Find one of 12 crystals that contain iridium whose density is 12.411 g/cm³, within 0.300 g/cm³. You compute the candidates one after another using PBE in VASP. For each candidate you already know the mean atomic mass, as listed here.

| candidate | structure | mean atomic mass (u) |
|---|---|---|
| GaIr2As | P-6m2 | 132.27 |
| RhIr3 | Cu3Au type | 169.89 |
| Co3IrRu3 | P3m1 | 96.03 |
| PtIrSi2 | P2_1/m | 110.87 |
| NiIr | Pmmm | 125.46 |
| Ir2B3C | Pmn2_1 | 71.48 |
| KIr4O8 | I4/m | 72.00 |
| CoIrW5Mo | Pmm2 | 158.29 |
| PtIrSiGe | Pmn2_1 | 122.00 |
| IrRu2 | CdI2 type | 131.45 |
| CoIrRu2 | I4/mmm | 113.32 |
| Al3CuPtIr | P4mm | 88.63 |

Past results for crystals that contain iridium guide the search. In these crystals a higher mean atomic mass mostly means a higher density. The search begins with RhIr3. The calculation yields a density of 19.617 g/cm³. Since the value exceeds the target, Co3IrRu3 comes next, with a lower mean atomic mass of 96.03 u. It gives 12.445 g/cm³. That matches the target of 12.411 g/cm³, and the search ends after two runs.